The task was to find which of 10 crystals with the Heusler structure that contain nickel has a Drude plasma energy of 4.50 eV, within 0.20 eV. The Drude plasma energy was calculated for one candidate at a time with r2SCAN in the unnamed plane-wave code. The Fermi velocity of each candidate was already known from earlier calculations and is listed below.

| candidate | mean Fermi velocity (×10⁵ m/s) |
|---|---|
| HfAlNi2 | 3.95 |
| ZrAlNi2 | 3.48 |
| Ti2NiMo | 3.52 |
| AlGaNi2 | 7.42 |
| VAlNi2 | 2.57 |
| TaAlNi2 | 3.74 |
| Al2NiCu | 10.56 |
| Al2NiRu | 4.44 |
| Al2NiPt | 8.26 |
| Al2NiRh | 5.02 |

For crystals with the Heusler structure that contain nickel, earlier results indicated that the Drude plasma energy was mostly higher where the Fermi velocity was higher. The search made use of this.

Al2NiRu was calculated first. Its Drude plasma energy came out at 4.86 eV. With the result too high, the search moved to a lower Fermi velocity: HfAlNi2 (3.95 ×10⁵ m/s), which gave 4.73 eV. A straight-line estimate through the two latest results pointed to a Fermi velocity near 3.08 ×10⁵ m/s. Among the candidates left, ZrAlNi2 (3.48 ×10⁵ m/s) was closest. Its result was 4.52 eV. This crystal fulfilled the target, 4.50 eV, and the search ended after three runs.